### Searching crystals that contain hafnium for a given effective hole mass

This section searches 11 crystals that contain hafnium for an effective hole mass of 2.475 mₑ, with a tolerance of 0.080 mₑ. The calculations use PBEsol in VASP 6.6.1 and proceed candidate by candidate.

For each candidate, the minimum direct gap is already known from previous calculations. The table below shows these values.

| candidate | structure | minimum direct gap (eV) |
|---|---|---|
| HfZnN2 | R-3m | 2.6 |
| Hf2SiSnO8 | Immm | 2.0 |
| HfTiO4 | I-4m2 | 2.5 |
| HfSnS4 | I-4 | 1.6 |
| HfTiS4 | Pmmn | 0.6 |
| La2HfPbO6 | R-3 | 2.6 |
| HfSiO4 | I4_1md | 3.3 |
| HfSiSn2O8 | R3m | 2.8 |
| HfTi2Pb3O9 | P4mm | 1.9 |
| YHfNO2 | Pmma | 1.0 |
| Zr2HfGeO8 | P-4m2 | 1.1 |

For crystals that contain hafnium, previous results link the two properties. A larger minimum direct gap usually comes with a larger effective hole mass. This guides the choice.

We begin with HfSiSn2O8, which gives 3.163 mₑ. Too high a result points to a crystal with a smaller minimum direct gap. The choice is Hf2SiSnO8, with 2.0 eV. It yields 1.575 mₑ. A straight line through the last two results puts the target at a minimum direct gap of about 2.5 eV. Among the remaining candidates, HfTiO4 comes nearest with 2.5 eV, and it gives 2.463 mₑ. This meets the target of 2.475 mₑ within the tolerance. The crystal sought has been found after three runs.